**Fe3Co2 (Fmmm): steering its volume per atom with the biaxial strain in the (001) plane**

At which biaxial strain in the (001) plane does the volume per atom of Fe3Co2 (Fmmm) reach 10.86 Å³, to within 0.02 Å³? Calculations with PBEsol in VASP answer the question. The available runs cover 0, +0.75, +1.5 and +2.25 % and nothing in between.

We start at +0.75 % and obtain 10.96 Å³. It is known that stretching a crystal usually gives it more volume. With the current value too high, the search moves to 0 % and obtains 10.86 Å³. With the target reached within the tolerance, no further runs are needed. In total the search took two runs.